We now ask which of 10 films that contain indium has a work function of 4.65 eV, within 0.04 eV, calculating the work function for one candidate at a time with PBEsol in Quantum ESPRESSO. Before starting, we list the mean nearest-neighbour distance of each candidate, which is known from earlier calculations.

| candidate | crystal structure | film | mean nearest-neighbour distance (Å) |
|---|---|---|---|
| In4CuAg(100) | I422 | 10.2 Å | 2.7167 |
| Li3In2(10-11) | R-3m | 7.8 Å | 2.8716 |
| TaInS2(11-20) | P-6m2 | 6.6 Å | 2.4983 |
| InNi(10-10) | P6/mmm | 16.5 Å | 2.5637 |
| InAg(11-20) | WC type | 6.3 Å | 2.7731 |
| In2Bi(11-20) | P6_3/mmc | 10.8 Å | 3.1738 |
| Mg4InSb(11-20) | R-3m | 9.5 Å | 2.8178 |
| Sc2AlIn2N5(100) | C2/m | 4.6 Å | 2.0733 |
| InPd(110) | CsCl type | 6.9 Å | 2.7572 |
| AlInSbN(11-20) | P3m1 | 9.7 Å | 2.1125 |

Our choice is guided by earlier results for films that contain indium, in which a larger mean nearest-neighbour distance mostly went along with a smaller work function.

Our first choice is TaInS2(11-20), for which we obtain 4.32 eV. As the last result is too low, we pick AlInSbN(11-20), whose mean nearest-neighbour distance of 2.1125 Å is smaller, and find 4.40 eV. To raise the result, a candidate with a smaller mean nearest-neighbour distance is selected: Sc2AlIn2N5(100) (2.0733 Å), giving 4.99 eV. So the search comes to an end without finding the crystal. If the guiding rule holds, its mean nearest-neighbour distance ought to lie between 2.0733 Å and 2.1125 Å, and the results gathered so far agree with that, but no candidate we have not yet tried has a mean nearest-neighbour distance in this range. The closest value we obtained was 4.40 eV, for AlInSbN(11-20).